The search seeks, among 14 crystals of space group C2/m, one with a mean nearest-neighbour distance of 1.9169 Å to within 0.0400 Å, calculating each candidate in turn with PET-OMat-S in UPET.

Each candidate's mean atomic mass, known in advance, is given below.

```
candidate    mean atomic mass (u)
Ti2SiTe6                       99
Al3In5P8                       56
FeNiB8                         20
Sn6Te3Se2S                    107
Al3Cu4                         48
LiCo3O6                        28
Au2P3                          97
Zr4TiN5                        48
SnPb4Te3S2                    139
Mg3Zn2Cd3S8                    50
HfNbN2                         75
Cu3Ru                          73
Ni3Au2Sn2                     115
CuAu4                         170
```

Candidates are selected according to a trend among crystals of space group C2/m: earlier results show that a higher mean atomic mass mostly goes with a larger mean nearest-neighbour distance. The first calculation, of Sn6Te3Se2S, yields 3.0319 Å. Too high, so the search turns to a lower mean atomic mass, choosing FeNiB8 (20 u), which gives 1.7649 Å. The last two results, joined by a straight line, point to a mean atomic mass near 30 u. Among those left, LiCo3O6 at 28 u is closest, and it gives 1.9130 Å. The search ends here, as this crystal fulfils the requirement.